### Finding the strain along [100] under uniaxial stress that gives VNi2 (Immm) a chosen Fermi velocity

Here we look for the strain along [100] under uniaxial stress at which the Fermi velocity of VNi2 (Immm) equals 3.077 ×10⁵ m/s, within 0.020 ×10⁵ m/s, based on PBEsol calculations in FLEUR. Runs are available only at the following settings: 0, +1.5, +3 and +4.5 %.

Starting at 0 %, the calculation gives 3.509 ×10⁵ m/s. Since the first value, taken at one end of the available settings, was too high, the remaining candidates all lie on a single side. Next comes +1.5 %, and it gives 3.350 ×10⁵ m/s. From a straight line through the two latest results, the target should be reached at roughly +4.1 %. At +4.5 %, the nearest setting available, the result is 3.070 ×10⁵ m/s. That falls within the tolerance, which completes the search in three runs.